Search for the share of Ru replaced by Os that brings the Poisson's ratio of RuP2 (Pnnm) to 0.218, within 0.001, using PET-OMat-S calculations in UPET. We are restricted to 0, 25, 50, 75 and 100 %. Any other setting cannot be run.

First run at 75 %: 0.234.

Since the value is too high and one run cannot show the trend, a run at 25 % follows. It gives 0.218.

This is close enough to 0.218, so the search ends here, after two runs.